## NiPdGe (P4/nmm): biaxial strain in the (001) plane needed for a chosen volume per atom

This search looks for the biaxial strain in the (001) plane that brings the volume per atom of NiPdGe (P4/nmm) to 13.76 Å³, within 0.03 Å³, using PBEsol in VASP. Calculations are available at -1.5, 0, +1.5 and +3 % and at no other settings.

A first calculation at 0 % yields 13.29 Å³.

Current result too low, and stretching a crystal usually gives it more volume, so the search moves to +3 %. Result: 13.74 Å³.

This is within the tolerance, so the search ends.